### Adjusting the pressure to set the band gap of HgTe (P3_221)

At which pressure does the band gap of HgTe (P3_221) reach 0.63 eV, within 0.01 eV? We answer this with r2SCAN calculations in VASP 6.6.1. We can run calculations at 0, 0.5, 1 and 2 GPa, and at no other settings.

The search begins at 0 GPa, with a result of 0.89 eV. Next came 1 GPa, which gave 0.68 eV. It was chosen because the first run, made at the outermost setting, had produced a value that was too high, leaving only the settings on one side. The last step went the right way but not far enough, so we continue to 2 GPa. It gives 0.63 eV. This meets the tolerance, and the search ends here, having taken three runs in total.